The question addressed here is which of 17 crystals that contain tungsten has a minimum direct gap of 1.557 eV, within 0.040 eV. The minimum direct gap is calculated with HSE06@PBE in GPAW for one candidate at a time. The crystal structures used in these calculations had previously been relaxed with PBE+D3(BJ). The mean atomic mass of each candidate is already known and is listed in the table below.

```
candidate         mean atomic mass (u)
W3MoSe4S4 (Pmm2)                 90.97
WMoSe3S (Cm)                     91.46
W2Te3Se (P-3m1)                 138.24
W2TeSe3 (Pmc2_1)                122.03
W3MoSe4S4 (Pm)                   90.97
WMoSeS3 (Pm)                     75.82
W2SeS3 (P-3m1)                   90.47
W4Te3Se5 (Cm)                   126.08
WMoTeSe3 (P2/m)                 107.38
WMo2Se2S4 (Cm)                   73.55
WTeSe (P3m1)                    130.14
WMoS4 (Pm)                       68.01
W2Se3S (C2/m)                   106.11
W2Se3S (P-6m2)                  106.11
WTeSe (R3m)                     130.14
WMo3Se8 (P-6m2)                  91.95
W2SeS3 (Pmm2)                    90.47
```

Previous results for crystals that contain tungsten suggest an opposing trend: where the mean atomic mass is higher, the minimum direct gap is mostly smaller, and the search draws on this.

The first crystal calculated is WMoS4, which gives 2.093 eV. With the value too high, the next choice is W2Se3S (P-6m2), which has a higher mean atomic mass of 106.11 u and gives 1.534 eV. The search therefore ends with this crystal, which matches the target of 1.557 eV after two runs.